### Locating a target bulk modulus among crystals that contain phosphorus

Which of 10 crystals that contain phosphorus has a bulk modulus of 69 GPa, within 1 GPa, is determined with GFN1-xTB in tblite 0.8.0, the bulk modulus being calculated for one candidate at a time. Values of the volume per atom, obtained in earlier calculations, are given for each candidate in the following table.

| candidate | volume per atom (Å³) |
|---|---|
| Al5GaAs5P (Cm) | 21.924 |
| In3AsP2 (Imm2) | 27.017 |
| Al5InP6 (P31m) | 22.287 |
| Ga4InAs2P3 (P1) | 23.337 |
| Ga4SbAs2P (Cm) | 24.761 |
| In4BiAsP2 (R3m) | 30.206 |
| B5P4N (R3m) | 10.786 |
| Al3InAs2P2 (Pm) | 22.534 |
| AlGa7SbAs5P2 (Pm) | 23.919 |
| Al2InAsP2 (I-4m2) | 22.865 |

The choice is guided by earlier results for crystals that contain phosphorus, in which those with a larger volume per atom mostly have a lower bulk modulus.

The first candidate is B5P4N, for which a bulk modulus of 185 GPa is obtained.

Too high a value is obtained, so the search moves to a larger volume per atom. For Ga4SbAs2P, with 24.761 Å³, the result is 59 GPa.

With a straight line through the last two results, the target is placed at a volume per atom of about 23.652 Å³. Of the candidates left, AlGa7SbAs5P2 is nearest, at 23.919 Å³, and the result is 60 GPa.

The value lies below the target. The next candidate, Al2InAsP2, has a smaller volume per atom (22.865 Å³) and yields 69 GPa.

The target value of 69 GPa is reached with this crystal, after four runs in total.